Among 9 crystals of space group Imma, which one reaches a band gap of 0.412 eV, within 0.080 eV? Candidates are calculated one by one with AM05 in VASP 6.6.1. Before these runs, all structures were relaxed with r2SCAN.

The mean atomic mass is already known for every candidate, as listed below.

| candidate | mean atomic mass (u) |
|---|---|
| HfSnSe4 | 102.18 |
| WMoO6 | 46.97 |
| LiBiTeO6 | 48.83 |
| SrSnO3 | 50.87 |
| LiWBiO6 | 55.08 |
| LiPTeO6 | 29.06 |
| ScZnAlO4 | 28.76 |
| HfSnTe4 | 134.60 |
| HfSnS4 | 70.91 |

For crystals of space group Imma, earlier results suggest that a higher mean atomic mass usually comes with a smaller band gap, so the choice follows that trend.

1. Starting with HfSnTe4, the result is 0.000 eV.
2. Since the result is below the target, I picked HfSnSe4, with a lower mean atomic mass of 102.18 u, and got 0.000 eV.
3. That is too low, so a crystal with a lower mean atomic mass comes next: LiWBiO6, whose mean atomic mass is 55.08 u. It gives 1.499 eV.
4. That is too high, so a crystal with a higher mean atomic mass comes next: HfSnS4, whose mean atomic mass is 70.91 u. It gives 0.375 eV.

With that, the search is over, since this crystal meets the target within tolerance.